We wish to determine the biaxial strain in the (001) plane that brings the density of Al3In2As5 (C2) to 4.38 g/cm³, to within 0.01 g/cm³. The calculations are made in the unnamed code with PBE. The calculations can be carried out only at the following settings: -2, -1, 0, +1 and +2 %.

We begin at 0 % and obtain 4.43 g/cm³. The current value is too high. From physics we expect the following: stretching a crystal usually lowers its density. Following this, we continue with +2 % and obtain 4.33 g/cm³. A straight line through the last two results reaches the target at about +1.0 %. The nearest available setting is +1 %, which gives 4.38 g/cm³. This lies within the tolerance, and we stop the search at this point.